We determine at what thickness of a film with (10-10) faces the minimum direct gap of AlInCu2O4 (P-3m1) comes to 0.721 eV within a tolerance of 0.020 eV. The calculations are carried out with PBE in VASP. Runs are available at 5.4, 8.1, 10.8 and 13.5 Å and at no other setting.

A first calculation at 8.1 Å gives a value of 0.897 eV. Since the value is too high and a single point cannot indicate which way to proceed, a second run at 5.4 Å follows. It gives 1.098 eV. The previous step led in the wrong direction. We therefore continue at 10.8 Å, on the opposite side, where the result is 0.802 eV. Moving on in the same direction, as the last step did not go far enough, we calculate at 13.5 Å and obtain 0.723 eV. With this value inside the tolerance, the search is complete after four runs.